### In-plane stress of ZrHf2SeS5 (P3m1) as a function of biaxial strain in the (0001) plane

The runs below seek the biaxial strain in the (0001) plane at which ZrHf2SeS5 (P3m1) has an in-plane stress of 1.172 GPa, within 0.200 GPa. All of them were carried out with PBE+D3(BJ) in GPAW. The settings available for runs are -1.5, -0.75, +0.75 and +1.5 %, and each run uses exactly one of them.

A first calculation at +1.5 % returns 2.295 GPa. The value so far was too high, and since more stretching needs more tensile stress, the search moved to -0.75 %, which gave -1.250 GPa.

Drawing a straight line through the two most recent results puts the target at about +0.79 %. The closest setting that can be used is +0.75 %, which gives 1.181 GPa. As this lies within the tolerance of the target, the search ended at this point.